Which of the crystals that contain iron has the wanted net spin moment per atom

The task: among 12 crystals that contain iron, find a crystal with a net spin moment per atom of 1.49 μB, within 0.04 μB. VASP with SCAN calculates one candidate after another. A relaxation with PBEsol precedes these calculations and supplies the structures. The following table collects the density of states near the Fermi level of the candidates, as earlier calculations give it.

| candidate | DOS within 0.2 eV of the Fermi level (states/eV per atom) |
|---|---|
| FeCo (R-3m) | 0.72 |
| La2FeSiO6 (P4/mmm) | 0.17 |
| FePd (CsCl type) | 1.00 |
| FePd3 (Pmmm) | 0.59 |
| LaFe2BiO6 (R32) | 0.33 |
| InFeO3 (P6_3/mmc) | 0.22 |
| FeNiPt (P3m1) | 0.77 |
| MnFeCo3Ni3 (P-4m2) | 0.68 |
| FeNiB (Fmmm) | 0.55 |
| Fe3Ni4Pt (Pmmm) | 0.64 |
| Fe2N (P-31m) | 0.77 |
| Fe2AsI (R3m) | 0.45 |

The choice follows a trend from earlier results for crystals that contain iron: those with a higher density of states near the Fermi level mostly have a larger net spin moment per atom. The first candidate, MnFeCo3Ni3, gives 1.65 μB. A lower density of states near the Fermi level should bring the value down, so we try FePd3 (0.59 states/eV per atom) and find 1.04 μB. Joining the last two results by a straight line, we expect the target at a density of states near the Fermi level of about 0.66 states/eV per atom. Fe3Ni4Pt, at 0.64 states/eV per atom, lies nearest and gives 1.49 μB. So the search ends here, with the crystal it looks for.